# Share of Pb replaced by Sn as a control of the mean nearest-neighbour distance in SrPb3 (Cu3Au type)

Using MACE-MPA-0 in MACE, we search for the share of Pb replaced by Sn at which SrPb3 (Cu3Au type) has a mean nearest-neighbour distance of 3.571 Å, to within 0.006 Å. Calculations are available only at 0, 33.3, 66.7 and 100 %.

We begin at 100 %, which gives 3.448 Å.

Because the first run, at the end of the range, produced a value below the target, the search continued on the only side left. The run at 33.3 % gave 3.526 Å.

The last step went the right way, yet not far enough. A further run at 0 % gives 3.568 Å.

The result meets the target of 3.571 Å within the tolerance, ending the search after three runs.